I look for the biaxial strain in the (010) plane at which the density of RhRu11 (Amm2) comes to 11.50 g/cm³, within 0.04 g/cm³, using GFN1-xTB in tblite. The available settings are -2.4, -1.2, 0, +1.2 and +2.4 %, and I have no runs between them.

My first run is at 0 % and yields 11.93 g/cm³.

The value so far is too high. Since stretching a crystal usually lowers its density, I moved to +1.2 %, which gave 11.73 g/cm³.

From a straight line through the last two points, the target should lie at about +2.6 %. The closest setting I can use is +2.4 %, and it gives 11.52 g/cm³.

This falls within the tolerance, so I ended the search.